The question is this. At which biaxial strain in the (001) plane does the volume per atom of AlGaPN (Pmm2) reach 15.010 Å³, within 0.010 Å³? Calculations with PET-MAD-S 1.6 in UPET will answer it. The choice of setting is limited. A run can be made at -1, -0.5, 0, +0.5 and +1 % only.

At +1 %, the starting point, the value is 15.230 Å³. So far the result is too high. It is known that stretching a crystal usually gives it more volume. The search therefore moves to +0.5 %. The value there is 15.157 Å³.

On a linear estimate, the target lies at about -0.51 %. The nearest setting we can use is -0.5 %. There the value is 15.009 Å³. The result is close enough to 15.010 Å³. The search is complete after three runs.